### Sifting through crystals of space group Fd-3m in pursuit of a given volume per atom

The task is to find, among 9 crystals of space group Fd-3m, one with a volume per atom of 11.265 Å³, give or take 0.300 Å³. Candidates are calculated one by one with PBEsol in GPAW 26.7.0.

Each candidate comes with a known mean atomic mass, listed here:

| candidate | mean atomic mass (u) |
|---|---|
| V3O4 | 31.0 |
| V2Cd2O7 | 39.9 |
| CsOs2O6 | 67.7 |
| Co | 58.9 |
| KBO2 | 20.5 |
| SnS2 | 60.9 |
| Nb2Cd2O7 | 47.5 |
| Ta2Cd2O7 | 63.5 |
| Ti2Si | 41.3 |

Previous results for crystals of space group Fd-3m suggest a useful rule: where the mean atomic mass is higher, the volume per atom is mostly larger too. The search makes use of this.

1. The search opens with SnS2, and the result is 23.050 Å³.
2. The last result is too high. Going to a lower mean atomic mass means KBO2, with 20.5 u, and its result is 10.088 Å³.
3. Since the value is below the target, a crystal with a higher mean atomic mass comes next. V3O4, whose mean atomic mass is 31.0 u, yields 10.216 Å³.
4. To bring the value up, the next choice has a higher mean atomic mass: V2Cd2O7, at 39.9 u, giving 11.110 Å³.

With that result, the search has found its crystal, after four runs.